The aim is to identify which of 10 crystals that contain aluminium has an effective electron mass of 0.25 mₑ within 0.02 mₑ. Candidates are calculated one after another with PBE+D3(BJ) in VASP. Relaxed structures from PBE served as input for the calculations reported here. Below, each candidate is listed with its minimum direct gap from earlier calculations.

| candidate | structure | minimum direct gap (eV) |
|---|---|---|
| AlInO3 | R-3c | 2.04 |
| LaAlO3 | R-3c | 4.09 |
| Al4AsP3 | R3m | 2.25 |
| Al3In2As5 | C2 | 0.81 |
| Al3SbAs2 | Pm | 0.89 |
| AlInO3 | C2/m | 2.44 |
| AlGaO3 | R-3c | 2.84 |
| AlAsO4 | P3_221 | 3.79 |
| Al2Ga2InAs5 | Cm | 0.48 |
| LuAl3O6 | R-3 | 4.74 |

Among crystals that contain aluminium, earlier results show that the effective electron mass is mostly larger where the minimum direct gap is larger. The candidates are chosen with this in mind.

1. The first candidate is Al2Ga2InAs5, for which an effective electron mass of 0.04 mₑ is obtained.
2. A larger minimum direct gap is sought in the next candidate because the last result lies below the target. This leads to AlInO3 (R-3c), with 2.04 eV, which gives 0.26 mₑ.

This crystal is therefore accepted as the one looked for, and the search is concluded.